The minimum direct gap of crystals of space group C2: a search for a target value

Which crystal should we pick? The candidates are 13 crystals of space group C2. The goal is a minimum direct gap of 1.884 eV, within 0.200 eV. We compute the minimum direct gap of each candidate separately, with r2SCAN in VASP. A note on structures. These were relaxed with PBEsol before the calculations here.

The table below lists the mean atomic mass of each candidate. These values are already known.

| candidate | mean atomic mass (u) |
|---|---|
| AlCuAs2P2 | 50.39 |
| LiAl4Ag3O8 | 35.40 |
| KLiTa2O6 | 50.39 |
| ZrSi2O6 | 27.04 |
| YAlSi2O7 | 25.82 |
| ZrHfSn2Se8 | 94.91 |
| HfSi2O6 | 36.74 |
| Si4Ge | 36.99 |
| Cd2Si2Sb3P | 84.66 |
| Ti2GeO6 | 29.37 |
| ZrSi3O8 | 25.29 |
| SiSe2 | 62.01 |
| TaNb3N4 | 64.46 |

Here a rule from crystals of space group C2 helps. As the mean atomic mass goes up, the minimum direct gap mostly goes down in these crystals. We choose accordingly.

1. Our first calculation is for Si4Ge. It gives 1.472 eV.
2. Since the value is too low, a crystal with a lower mean atomic mass is chosen next. This is LiAl4Ag3O8, with 35.40 u, and it gives 1.880 eV.

The search ends here. LiAl4Ag3O8 comes out at 1.880 eV, which meets the target of 1.884 eV.